Among 12 crystals of space group Pm, the one with a minimum optical phonon frequency of 71.0 cm⁻¹, within 2.0 cm⁻¹, is sought. The minimum optical phonon frequency is calculated with MACE-MPA-0 in MACE for one candidate at a time.

Values of bulk modulus from earlier calculations are given for each candidate in the following table.

| candidate | bulk modulus (GPa) |
|---|---|
| Hf2GeN4 | 92 |
| Al3InO6 | 136 |
| V3Mn3Sn2 | 97 |
| Hf4PtSi3 | 154 |
| Ni3RuSi3Ge | 164 |
| VCo4W3P4 | 257 |
| AlGa2As2N | 71 |
| Ga4Te2SeS | 34 |
| Zn3Ag3GeSn | 56 |
| Al3Ga3In2N8 | 158 |
| Co2Cu3Ag | 135 |
| Pt3IrSi2Ge2 | 183 |

Among crystals of space group Pm, earlier results show that the minimum optical phonon frequency is mostly higher where the bulk modulus is higher. The candidates are chosen with this in mind. The calculation of Ni3RuSi3Ge is carried out first and gives 120.0 cm⁻¹. A lower bulk modulus is sought in the next candidate because the last result lies above the target. This leads to Ga4Te2SeS, with 34 GPa, which gives 51.5 cm⁻¹. From the last two results, a linear estimate points to a bulk modulus of roughly 71 GPa. Among those left, AlGa2As2N is closest with 71 GPa. It returns 60.6 cm⁻¹. A linear estimate from the last two results places the target near a bulk modulus of 113 GPa. The closest remaining candidate is V3Mn3Sn2, at 97 GPa, which yields 68.3 cm⁻¹. A higher bulk modulus is sought in the next candidate because the last result lies below the target. This leads to Co2Cu3Ag, with 135 GPa, which gives 71.5 cm⁻¹. This crystal is therefore accepted as the one looked for, and the search is concluded.